Suppose we need a crystal with an effective hole mass of 1.46 mₑ, within 0.06 mₑ, from a set of 11 crystals of space group P4/mmm. Calculations with mBJ in VASP are done for one candidate after another. These calculations start from structures previously relaxed with PBEsol.

Earlier calculations provide the minimum direct gap of each candidate, and we list these values here.

```
candidate	minimum direct gap (eV)
CsAgF2	4.81
Mg6SbPN2	1.90
BaZrAl2O6	3.00
TiGe2SnO6	2.86
Mg3HfSn2O9	3.49
Ba2ZrSnO6	3.83
SrZrAl2O6	3.21
Mg2HfSnO6	3.56
CaZrAl2O6	3.31
Ca2ScTaO6	3.38
SrLi4Se2I2	2.93
```

For crystals of space group P4/mmm, a larger minimum direct gap mostly goes with a larger effective hole mass, as earlier results show. We use this to choose among the candidates.

The first candidate is BaZrAl2O6, and its effective hole mass comes out as 2.47 mₑ. Since the result is too high, we move to TiGe2SnO6, whose minimum direct gap of 2.86 eV is smaller. Its result is 1.47 mₑ. The result agrees with 1.46 mₑ within the tolerance, so this is the crystal that was sought.